This memo records a search for the strain along [0001] under uniaxial stress at which ZrSiC2 (R3m) has a volume per atom of 13.248 Å³, within 0.008 Å³, using WC in GPAW 26.7.0. Runs are available only at the following settings: 0, +0.75, +1.5 and +2.25 %.

At +0.75 %, the first result is 13.195 Å³.

Status: too low. Because stretching a crystal usually gives it more volume, the search moves to +1.5 %, which yields 13.246 Å³. The result meets the target of 13.248 Å³ within tolerance. The search ends after two runs.